Among 12 crystals of four elements, a crystal with a Debye temperature of 248.38 K, within 9.00 K, was sought. The Debye temperature was calculated for one candidate at a time with r2SCAN+rVV10 in the unnamed code.

For all candidates, the mean atomic mass is already known and is given in the following table.

| candidate | structure | mean atomic mass (u) |
|---|---|---|
| Cr3AlCd2S8 | R-3m | 47.4 |
| Al2Ga3InN6 | P31m | 38.5 |
| Ba2LaNbO6 | C2/m | 60.2 |
| GaInCu2Se4 | I-42m | 78.4 |
| AlGaSbAs | R3m | 73.3 |
| Ba2TiPbO6 | Fm-3m | 62.6 |
| Lu3ScAu4Sn4 | P-43m | 152.7 |
| Ba2TiPbO6 | P4mm | 62.6 |
| Pb3TeSeS | P3m1 | 143.4 |
| Y2NiPtSb2 | P-4m2 | 112.5 |
| TaAlPb2O6 | Fm-3m | 71.8 |
| LuSc3Au4Sn4 | P-43m | 131.0 |

Within crystals of four elements, earlier results link a higher mean atomic mass to a lower Debye temperature in most cases. The candidates were chosen on this basis. For Al2Ga3InN6, the first candidate, the calculated Debye temperature is 644.63 K. Since the value exceeds the target, Lu3ScAu4Sn4 was taken next because of its higher mean atomic mass of 152.7 u. The result is 250.56 K. This crystal is the one sought, and the search ends after two runs.